Finding the biaxial strain in the (001) plane that gives GaFe3 (Cu3Au type) a set density

Unnamed-code calculations with PBEsol guide the search. The target is a density of 8.489 g/cm³ for GaFe3 (Cu3Au type), within 0.005 g/cm³. We vary the biaxial strain in the (001) plane. We restrict the search to the settings we can compute, which are -1.5, -0.75, 0, +0.75 and +1.5 %.

Run one uses 0 % and yields 8.456 g/cm³. Our current result is too low. Because stretching a crystal usually lowers its density, we choose −1.5 % next. That run gives 8.523 g/cm³.

The linear estimate from the last two runs is about −0.74 %. The nearest setting we can use is −0.75 %. The result is 8.486 g/cm³. This is close enough. We end the search here.